# Tuning the minimum direct gap of AgBr (rock salt) by pressure

For AgBr (rock salt), we seek the pressure giving a minimum direct gap of 3.265 eV, with a tolerance of 0.010 eV, from r2SCAN calculations carried out in VASP. Calculations are available only at 0, 1, 2 and 4 GPa.

A first run at 0 GPa returns 3.183 eV. At the extreme setting the first result was too low, which leaves settings on one side only. The next run, at 1 GPa, gave 3.259 eV. This result lies within the tolerance, which ends the search after two runs.